Which biaxial strain in its plane gives Zr2Hf2Se3S5 (single layer) an electron affinity of 5.10 eV, within 0.01 eV? This is found by calculation, with PBE in VASP 6.6.1. Runs are possible only at -1.5, 0, +1.5 and +3 %.

A first run is made at -1.5 %. It gives 5.25 eV. The first run used the setting at one end of the range, and its value was too high. Only settings on one side remain, so 0 % is next. It gives 5.20 eV. The last two runs, joined by a straight line, point to about +3.0 %. The run is made at +3 %, the nearest setting, and gives 5.11 eV. That is within the tolerance, so the search ends here.